### Screening of crystals of space group P-3m1 for a target shear modulus

Target: a shear modulus of 43 GPa, within 1 GPa, among 10 crystals of space group P-3m1. Each candidate is calculated separately with PBE in VASP 6.6.1. The volume per atom of each candidate, known from earlier calculations, is listed below.

| candidate | volume per atom (Å³) |
|---|---|
| K2BaS2 | 33.3 |
| CaMg2Sb2 | 28.9 |
| Y2O3 | 13.8 |
| Na3ICl2 | 26.7 |
| KInBr2 | 38.0 |
| SiSn | 27.8 |
| Hf2TiC3 | 11.8 |
| CaMg2Bi2 | 30.8 |
| CdPb2Te2Se | 31.3 |
| CaMg2As2 | 23.7 |

Trend for crystals of space group P-3m1 from earlier results: larger volume per atom, mostly lower shear modulus. The search follows this trend.

The first candidate is Na3ICl2. Its shear modulus comes out as 12 GPa.

The value is below the target. The next candidate, Y2O3, has a smaller volume per atom (13.8 Å³) and gives 43 GPa.

This is within the tolerance of the target, so this crystal is the one sought.